**Determination of the share of Te replaced by Se that sets the lattice parameter b of W3MoTe8 (Pm)**

Calculations with PBE+D3(BJ) in the unnamed plane-wave code determine which share of Te replaced by Se brings the lattice parameter b of W3MoTe8 (Pm) to 3.293 Å, within 0.007 Å. Only the settings 0, 12.5, 50, 87.5 and 100 % are accessible to the calculations.

The first run, at 50 %, gives 3.358 Å. This is above the target. One run does not show which direction lowers the value, so a second run is made at 100 %. It gives 3.281 Å.

The last two runs define a straight line that meets the target at about 92 %. At 87.5 %, the nearest setting available, the result is 3.298 Å. The run at 87.5 % gives 3.298 Å, which meets the target of 3.293 Å. The search is complete after three runs.